# Which of the crystals of two elements reaches a chosen basal-plane thermal expansion coefficient at 300 K

Using PBEsol in Quantum ESPRESSO, we calculate the basal-plane thermal expansion coefficient at 300 K of 10 crystals of two elements one after the other until one reaches 24.03 ×10⁻⁶/K within 0.70 ×10⁻⁶/K. Previous calculations provide the shear modulus of all candidates, and the following table summarizes them.

```
candidate        shear modulus (GPa)
LiMg (WC type)                  9.19
ScAu2 (I4/mmm)                 54.20
NbW2 (I4/mmm)                 123.30
AlP (wurtzite)                 44.32
TaN (NiAs type)               229.47
NbN (WC type)                 228.28
AlCl3 (R-3c)                   34.15
BP (wurtzite)                 163.74
CdPt (WC type)                 51.89
VAs (NiAs type)                89.90
```

The choice of the next candidate follows a trend seen in earlier results for crystals of two elements: a higher shear modulus mostly comes with a smaller basal-plane thermal expansion coefficient at 300 K.

The search starts with AlP. Its basal-plane thermal expansion coefficient at 300 K is 2.74 ×10⁻⁶/K.

We are below the target and move to LiMg, whose shear modulus of 9.19 GPa is lower. This gives 24.12 ×10⁻⁶/K.

The result meets the target of 24.03 ×10⁻⁶/K, so this crystal is the one sought.